I searched for the strain along [001] under uniaxial stress at which the mean nearest-neighbour distance of Si4Ge5Sn (I-4) is 2.427 Å, give or take 0.001 Å, using PBEsol in GPAW. The setup allows runs at -1.6, -0.8, 0, +0.8 and +1.6 %, but not at any other setting.

The run at +1.6 % came first, with 2.432 Å. With the current value too high, and given that stretching a crystal usually moves its atoms apart, the sensible next step was +0.8 %. It produced 2.430 Å. Since the last step moved toward the target without reaching it, I continued to −0.8 % and got 2.425 Å. The last two runs, joined by a straight line, point to roughly −0.16 %. I used 0 %, the closest available, and it gave 2.427 Å. That was close enough, so the search ended after four runs.

I have put every run mentioned above into the table below, listed in the order they were carried out.

\begin{tabular}{lr}
\hline
strain (\%) & mean nearest-neighbour distance (Å) \\
\hline
1.6 & 2.432 \\
0.8 & 2.430 \\
-0.8 & 2.425 \\
0 & 2.427 \\
\hline
\end{tabular}